# A search among crystals of space group C2 for a prescribed band gap

Using Quantum ESPRESSO at the PBE level, we calculate the band gap of 10 crystals of space group C2 one at a time until a value of 1.1 eV, within 0.1 eV, is found.

The mean atomic mass, already known for every candidate, is listed below.

```
candidate         mean atomic mass (u)
Na2TaNbO6                           42
MgHfIn6O12                          54
Na6TaNbO16                          28
Zr7HfSi8                            65
K6TaNbO16                           32
CsCrP2Se7                           73
Y2Sc4AlGa3In2N12                    41
Sc3GaIn2N6                          43
ScInGe2O7                           38
Li6TaNbO16                          24
```

For crystals of space group C2, earlier data suggest that the band gap is mostly smaller where the mean atomic mass is higher, which is used to direct the search.

CsCrP2Se7 is calculated first and gives 0.8 eV. Since the result lies below the target, the next candidate should have a lower mean atomic mass. The choice is Zr7HfSi8 (65 u), giving 0.0 eV. The calculation for Zr7HfSi8 runs against the rule of thumb, moving away from the target, so the mean atomic mass cannot be the only guide. We continue with the remaining candidates. Since the result lies below the target, the next candidate should have a lower mean atomic mass. The choice is MgHfIn6O12 (54 u), giving 1.1 eV. The result agrees with 1.1 eV within the tolerance, so this crystal is the one sought.